Objective: find the pressure at which the Drude plasma energy of Ba (bcc) reaches 3.50 eV, within 0.06 eV. Method: PBEsol calculations in the unnamed plane-wave code. The set of permitted settings is 0, 1.5, 3 and 4.5 GPa. Runs outside this set are not possible.

At 3 GPa, the first result is 3.86 eV.

The value is too high, and the direction of change is not yet known. A second run at 4.5 GPa gives 4.25 eV.

By a linear estimate, the target lies at about 1.6 GPa. Running at the nearest available setting, 1.5 GPa, gives 3.52 eV.

This satisfies the tolerance, so no further runs are needed. Total: three runs.

Runs described above, in the order in which they were made:

```
pressure (GPa),Drude plasma energy (eV)
3,3.86
4.5,4.25
1.5,3.52
```